Using SIESTA 5.4.2 with PBE+D3, runs for GaSe (P6_3mc) at different values of number of layers are made until the band gap comes within 0.05 eV of 2.17 eV. Structures were relaxed beforehand with PBE+D3(BJ). Runs can be done at 1, 2, 3 and 4 layers only.

First run at 2 layers: 1.59 eV. The value lies below the target. Since one run cannot tell which direction helps, a second is made at 1 layer, with 2.19 eV. That is within tolerance, so the search stops here.